# Finding the pressure that gives Ga3BP2N2 (P3m1) a target change in volume per atom

The goal is the pressure that brings the change in volume per atom of Ga3BP2N2 (P3m1) to -8.756 %, within 0.300 %. We calculate with PBEsol in VASP. For this question, the data set offers runs at 3, 6, 9 and 12 GPa and nowhere else.

The search begins at 9 GPa, which gives -6.754 %.

Too high, but one run leaves the direction unknown. We therefore run at 12 GPa, which yields -8.642 %.

This lies within the tolerance, so the search stops.